Calculations with PBEsol in VASP tell us at which biaxial strain in the (010) plane the mean nearest-neighbour distance of Fe3Co4Pd4Pt (Pmm2) equals 2.5685 Å within 0.0030 Å. Only the settings -2.25, -1.5, -0.75 and 0 % are available for a run, and the search stays within them.

Starting at 0 %, we find 2.5831 Å. At this point the value is too high. The next run uses -1.5 %, because stretching a crystal usually moves its atoms apart, and it gives 2.5484 Å. The last two runs, joined by a straight line, point to about -0.63 %. At -0.75 %, the nearest available setting, we find 2.5682 Å. This meets the target of 2.5685 Å within the tolerance, after three runs in total.

All runs from the steps above appear in the table below, in the sequence in which they take place.

| strain (%) | mean nearest-neighbour distance (Å) |
|---|---|
| 0 | 2.5831 |
| -1.5 | 2.5484 |
| -0.75 | 2.5682 |